Which biaxial strain in the (0001) plane gives MoSe2 (P6_3/mmc) the right band gap

At which biaxial strain in the (0001) plane does MoSe2 (P6_3/mmc) reach a band gap of 0.629 eV, within 0.010 eV? We answer that by running LDA calculations in Quantum ESPRESSO 7.5. The runs are limited to -3, -1.5, 0, +1.5 and +3 %, with nothing in between.

We start at 0 % and get 0.698 eV. The value is above the target, but one run doesn't tell us which way to move. At +1.5 % we get 0.650 eV. The last step helped but fell short. Going on to +3 %, we get 0.625 eV. This is close enough to 0.629 eV, within the tolerance, so the search is done after three runs.